Using Quantum ESPRESSO and PBEsol, a series of runs was performed on Y3Si6N11 (P4bm) to locate the biaxial strain in the (001) plane at which its density equals 4.094 g/cm³ within 0.007 g/cm³. The available settings are limited to -1, -0.5, 0, +0.5 and +1 %.

The first run, at -1 %, gives 4.198 g/cm³. The result up to this point is too high. Given that stretching a crystal usually lowers its density, the setting 0 % is taken next, and it gives 4.128 g/cm³. Fitting a straight line to the two most recent points suggests about +0.49 %. The closest setting that can be used is +0.5 %, where the result is 4.095 g/cm³. The tolerance is satisfied with this run, which concludes the search after three runs.

All of the runs discussed so far are collected in the table below, in chronological order.

```
strain (%),density (g/cm³)
-1,4.198
0,4.128
0.5,4.095
```